### Picking one of the crystals that contain sulfur by its band gap

Among 14 crystals that contain sulfur, we are looking for one whose band gap is 2.45 eV, to within 0.10 eV. Each candidate is calculated in turn with LDA+SOC in GPAW. The structures used here come from an earlier relaxation with r2SCAN. The following table gives the known mean atomic mass for every candidate.

| candidate | mean atomic mass (u) |
|---|---|
| ZnCd3S4 (P3m1) | 66 |
| Al2CuAuS4 (I-4) | 55 |
| Cd3TeSeS (P3m1) | 96 |
| Al2Cu2TeS3 (C2) | 51 |
| LiMg2InS4 (I-42m) | 37 |
| Ba2TiSnS6 (P4mm) | 63 |
| Ge3TeSeS (P3m1) | 76 |
| Na3BSe2S (Cc) | 39 |
| AlGaCu2Se2S2 (C2) | 56 |
| Ag2S (P4_32_12) | 83 |
| Na3BS3 (C2/c) | 25 |
| Ga2CuAuS4 (I-4) | 66 |
| ZnCuAgSnS4 (I-4) | 60 |
| Zn3TeSeS (P3m1) | 72 |

Among crystals that contain sulfur, a higher mean atomic mass usually goes with a smaller band gap, according to earlier results. This helps us decide which candidate to try next. First up is ZnCd3S4. Its band gap is 0.94 eV. The value lies below the target, so we turn to LiMg2InS4, whose mean atomic mass of 37 u is lower. It comes out at 2.49 eV. That makes this crystal the one we wanted, and the search is done.